Search among crystals of two elements for a wanted minimum direct gap

Here the question is which of 9 crystals of two elements reaches a minimum direct gap of 0.8 eV within 0.1 eV, answered by calculating one candidate at a time with B3LYP in PySCF 2.15.1. The geometries used here come from an earlier relaxation with PBE. Below, the candidates are listed together with their mean atomic mass, which is known beforehand.

| candidate | structure | mean atomic mass (u) |
|---|---|---|
| SiC | zinc blende | 20 |
| Si3Ge5 | Cm | 56 |
| SnO2 | Fd-3m | 50 |
| CsAu | CsCl type | 165 |
| CuCl | wurtzite | 49 |
| BP | zinc blende | 21 |
| ScN | rock salt | 29 |
| SiSn | Imm2 | 73 |
| SiGe | Pmma | 50 |

For crystals of two elements, earlier results indicate that the minimum direct gap is mostly smaller where the mean atomic mass is higher. This relation was used to choose candidates. To begin, ScN is taken, giving a minimum direct gap of 2.4 eV. As the value is above the target, SiSn is chosen next for its higher mean atomic mass of 73 u, and it gives 0.7 eV. The search thus ends with this crystal, which meets the target within the tolerance.